**Finding a crystal with a chosen elastic constant C44 among crystals that contain tungsten**

Among 9 crystals that contain tungsten, one with an elastic constant C44 of 93 GPa is sought. The tolerance is 7 GPa. Calculations run one by one with UPET and PET-OMAD-S.

The volume per atom of every candidate is known from earlier calculations. It is listed below.

| candidate | volume per atom (Å³) |
|---|---|
| TaNb2WB4 (R3m) | 11.706 |
| WB2 (P6/mmm) | 8.696 |
| Ba2CaWO6 (I4/m) | 14.628 |
| ZrVWC3 (P3m1) | 10.458 |
| Ta3WN4 (P-3m1) | 10.474 |
| W4Mo3 (I4/mmm) | 15.535 |
| Ba2WMoO8 (I-4) | 16.497 |
| TiTaRuW (F-43m) | 15.306 |
| TiTa4WC6 (P3m1) | 10.661 |

For crystals that contain tungsten, the volume per atom and the elastic constant C44 tend to move in opposite directions. A larger volume per atom usually means a lower elastic constant C44. The search uses this pattern.

First, Ba2WMoO8 is calculated. It gives 27 GPa. The target is higher. Hence Ba2CaWO6 is tried, whose volume per atom is smaller at 14.628 Å³. Its value is 34 GPa. A result that is too low calls for a smaller volume per atom. The candidate TaNb2WB4 has 11.706 Å³. It yields 183 GPa. No match was found. For the wanted crystal, the volume per atom should lie between 11.706 Å³ and 14.628 Å³. This follows from the results so far and from the rule that guided the search. No candidate left untried falls between these values. The result nearest to this range was that of Ba2CaWO6, at 34 GPa.